Which of the crystals that contain scandium has the wanted mean nearest-neighbour distance

The task is to find, among 12 crystals that contain scandium, a crystal with a mean nearest-neighbour distance of 2.07 Å, to within 0.02 Å. Each candidate is calculated separately with MACE-MPA-0 in MACE 0.3.16.

The table below gives the mean atomic mass of each candidate, which is known in advance.

```
candidate           mean atomic mass (u)
ScGaCu2O4 (R-3m)                   38.22
NaScHfTiO6 (F-43m)                 39.03
Sc2GaBN4 (Aem2)                    28.31
Sc2AgAuO4 (P-6m2)                  57.34
LuScAl2O6 (P4/mmm)                 36.99
ScNbO4 (P2_1)                      33.64
Sc8GaInN10 (P-1)                   34.21
ScGaN2O8 (P-4)                     22.56
LaYSc2O6 (P3m1)                    41.37
ScPdRu (Imma)                      84.15
ScNbB2 (Pmc2_1)                    39.87
YScTaNbO8 (P2)                     44.64
```

A trend from earlier results guides the choice. Among crystals that contain scandium, those whose mean atomic mass is higher mostly have a mean nearest-neighbour distance that is larger. The first candidate is ScGaN2O8, which gives 1.48 Å. We are below the target, so the next crystal should have a higher mean atomic mass. Sc2AgAuO4 fits, with 57.34 u, and gives 2.10 Å. That is too high, so next we pick a crystal with a lower mean atomic mass: YScTaNbO8, at 44.64 u. It gives 1.98 Å. No crystal turned up this time. Taken together, the results and the search rule point to a mean atomic mass between 44.64 u and 57.34 u. Yet every candidate still untried lies outside that interval. So the search closes here, and the best result remains that of Sc2AgAuO4, with 2.10 Å.